# A search over the biaxial strain in the (001) plane for a given mean nearest-neighbour distance of Sr2CaRuO6 (I4/m)

We wanted to find the biaxial strain in the (001) plane at which the mean nearest-neighbour distance of Sr2CaRuO6 (I4/m) came to 2.0941 Å, within 0.0006 Å, and answered this with MACE-MPA-0 calculations in MACE 0.3.16. Calculations were limited to the settings -2.4, -1.6, -0.8 and 0 %.

A first run was made at -0.8 %. It gave 2.1040 Å.

At this stage the value was too high. It is known that stretching a crystal usually moves its atoms apart. The search therefore continued with -2.4 %, and the result was 2.0942 Å.

The value was within the tolerance of the target, which ended the search.